This section searches 8 crystals of space group P4/mmm that contain carbon for a degree of spin polarisation near the Fermi level of 11.73 %, with a tolerance of 1.00 %. The calculations use PBEsol in Quantum ESPRESSO and proceed candidate by candidate. The structures used here come from an earlier relaxation with PBE.

The mean atomic mass of every candidate is already known. The table lists it.

| candidate | mean atomic mass (u) |
|---|---|
| SrCoCO2 | 38 |
| FeCo2SnC | 61 |
| LaMn2Ge2C | 68 |
| BaCoCO2 | 48 |
| Mn2FeSnC | 59 |
| HfCrCN | 64 |
| YMn2Ge2C | 59 |
| Mn6Ga2CN | 50 |

Among crystals of space group P4/mmm that contain carbon, a higher mean atomic mass has in earlier results mostly gone together with a lower degree of spin polarisation near the Fermi level. The search draws on this tendency.

For SrCoCO2, the first candidate, the calculation yields 49.34 %.

The result exceeds the target. We therefore turn to Mn2FeSnC, whose mean atomic mass of 59 u is higher. Its value is 12.82 %.

Too high a result points to a crystal with a higher mean atomic mass. The choice is HfCrCN, with 64 u. It yields 47.69 %.

Against the rule of thumb, HfCrCN lies further from the target than before. The mean atomic mass is therefore not the only influence. The search goes on. The next candidate, LaMn2Ge2C, has a higher mean atomic mass of 68 u, since the last result was too high. It gives 11.50 %.

This lies within the tolerance. This crystal is the one that was sought.